Finding the biaxial strain in the (001) plane that gives CsPbI3 (P4/mbm) a target density

The aim of this search is to find the biaxial strain in the (001) plane at which the density of CsPbI3 (P4/mbm) reaches 5.26 g/cm³, within 0.03 g/cm³. Each run is a PBEsol calculation in GPAW. Runs are available only at the following settings: -4.5, -3, -1.5 and 0 %.

The starting point is 0 %, and the result there is 5.08 g/cm³.

A result that is too low can be corrected with a known relation, namely that stretching a crystal usually lowers its density. Following it, the search continues at -1.5 %, which gives 5.20 g/cm³.

The change was in the right direction but too small. Moving further, to -3 %, gives 5.33 g/cm³.

The target of 5.26 g/cm³ lies between the results for -3 % and -1.5 %, which are neighbouring settings, but neither result is within the tolerance. The closest is -1.5 %, with 5.20 g/cm³. A straight line between the two results reaches the target at about -2.2 %.